For 10 films with (100) faces, the question is which one has an electron affinity of 4.1 eV within 0.1 eV. Runs use HISS with the unnamed code, one crystal at a time. The geometries were relaxed with HSE06 prior to these calculations. Earlier calculations provide the band gap for all candidates, as shown here.

| candidate | crystal structure | film | band gap (eV) |
|---|---|---|---|
| Zn3Hg2Se5(100) | Imm2 | 8.2 Å | 2.388 |
| Mg2ZnCdSe4(100) | I-42m | 8.9 Å | 1.457 |
| TaZn2N3(100) | Cmc2_1 | 9.7 Å | 4.001 |
| Ag2SiSe3(100) | Cmc2_1 | 12.0 Å | 2.581 |
| Cd3Hg2SeS4(100) | I-4m2 | 4.2 Å | 2.622 |
| SrS3(100) | Aea2 | 16.9 Å | 2.663 |
| BeAg2SnS4(100) | I-4 | 8.4 Å | 2.753 |
| Mg2CdSeS2(100) | Cmc2_1 | 12.3 Å | 4.017 |
| Pb7Se2S5(100) | C2/m | 8.2 Å | 1.884 |
| Ga2O3(100) | Pbcn | 11.0 Å | 5.065 |

In earlier results for films with (100) faces, those whose band gap is larger mostly have a smaller electron affinity. The selection follows this rule, restricted to films with (100) faces.

Starting with Ag2SiSe3(100), the calculated electron affinity is 3.8 eV. The result falls short of the target. Next is Zn3Hg2Se5(100), whose band gap is smaller at 2.388 eV, and it gives 4.0 eV. This matches the target of 4.1 eV within the tolerance, so the crystal is the one looked for.